The aim here is to find which of 14 crystals that contain oxygen has a maximum zone-centre phonon frequency without LO shift of 786.3 cm⁻¹ within 20.0 cm⁻¹, calculating the maximum zone-centre phonon frequency without LO shift with PBEsol in VASP for one candidate at a time.

The following table gathers the mean nearest-neighbour distance of the candidates, taken from earlier calculations.

\begin{tabular}{lrr}
\hline
candidate & structure & mean nearest-neighbour distance (Å) \\
\hline
NaLiLu2O4 & I-4m2 & 2.2083 \\
Sc2AlInO6 & R3 & 1.9766 \\
CaZnO2 & P-4m2 & 2.0653 \\
CaSc2TiO6 & Imm2 & 1.9607 \\
Rb2KVO8 & I-42m & 1.8150 \\
ZrTiO4 & I4\_1/amd & 1.8501 \\
Li2MoO4 & spinel & 1.8752 \\
LuYTa2O8 & P2 & 1.9724 \\
Na2MgC2O6 & R-3 & 1.5528 \\
LuGa2InO6 & P-3m1 & 1.9881 \\
Ti3SnO8 & Cmmm & 1.9587 \\
Ba2NaIO6 & Fm-3m & 2.1374 \\
As2O3 & P-3m1 & 2.1283 \\
GaInCdO4 & R3m & 2.0398 \\
\hline
\end{tabular}

Among crystals that contain oxygen, a larger mean nearest-neighbour distance has mostly gone along with a lower maximum zone-centre phonon frequency without LO shift in earlier results, which served as a guide in this search.

The first candidate is Ba2NaIO6, whose maximum zone-centre phonon frequency without LO shift comes out as 713.5 cm⁻¹.

The value is too low, which points to a crystal with a smaller mean nearest-neighbour distance, and CaZnO2, whose mean nearest-neighbour distance is 2.0653 Å, yields 487.8 cm⁻¹.

The result for CaZnO2 moved away from the target, against the rule of thumb, so the mean nearest-neighbour distance is evidently not all that counts. The search goes on. To raise the value, the search moves to a smaller mean nearest-neighbour distance and takes Li2MoO4 (1.8752 Å), which gives 891.2 cm⁻¹.

A straight line through the last two results puts the target at a mean nearest-neighbour distance of about 1.9246 Å. Of the candidates left, Ti3SnO8 comes nearest, at 1.9587 Å, and it gives 776.4 cm⁻¹.

This is the crystal the search was looking for, so no further candidates were examined.